Screening of crystals that contain oxygen for minimum direct gap

Which of 14 crystals that contain oxygen has a minimum direct gap of 3.482 eV, within 0.200 eV? To answer this, the minimum direct gap is calculated for one candidate at a time with HSE06@PBE in GPAW 26.7.0. The calculations start from structures previously relaxed with PBEsol. Listed below is the mean atomic mass of each candidate, known before the search.

| candidate | structure | mean atomic mass (u) |
|---|---|---|
| SiGe3O8 | C2/m | 31.16 |
| YInO3 | P3m1 | 50.34 |
| NaH2ClO | Cmcm | 15.29 |
| Li3ClO | Pm-3m | 14.45 |
| SnPbB2O6 | R-3 | 44.35 |
| AlPO4 | I-4 | 20.33 |
| Hf2SiGeO8 | C2 | 48.81 |
| YAl2InO6 | R32 | 35.37 |
| SiO2 | P6_222 | 20.03 |
| ZrSiGe2O8 | C2/m | 32.71 |
| MgSnO3 | C2/m | 38.20 |
| Na2Li2TeO | R3m | 33.91 |
| Al2SnO5 | Cmcm | 31.58 |
| Cs2BrClO6 | Cm | 47.72 |

Previous results show a trend within crystals that contain oxygen: a higher mean atomic mass mostly goes with a smaller minimum direct gap. The search uses this to choose. First in line is SnPbB2O6. Its calculated minimum direct gap is 5.396 eV. Too high a result leads to YInO3, a candidate with a higher mean atomic mass (50.34 u). The calculation gives 3.508 eV. In total two runs were needed to find the crystal that was looked for.